# NiPd2PtSi4 (Pm): choice of biaxial strain in the (001) plane for a target density

The target is a density of 8.40 g/cm³ for NiPd2PtSi4 (Pm), with a tolerance of 0.01 g/cm³. The setting varied is biaxial strain in the (001) plane. Each run is a PBE calculation in VASP. Calculations can be run at -2.4, -1.6, -0.8 and 0 % and at no other settings.

Starting at 0 % gives a value of 8.31 g/cm³. The last result was too low. The choice of the next setting follows from the fact that stretching a crystal usually lowers its density. That setting is -0.8 %. It yields 8.38 g/cm³.

The direction was right, the distance too short. A run at -1.6 % gives 8.45 g/cm³. The results for -1.6 % and -0.8 % lie on either side of 8.40 g/cm³. These two settings are neighbours, so nothing lies between them. Neither is close enough. -0.8 % comes closest, with 8.38 g/cm³. Interpolating in a straight line gives about -1.03 %.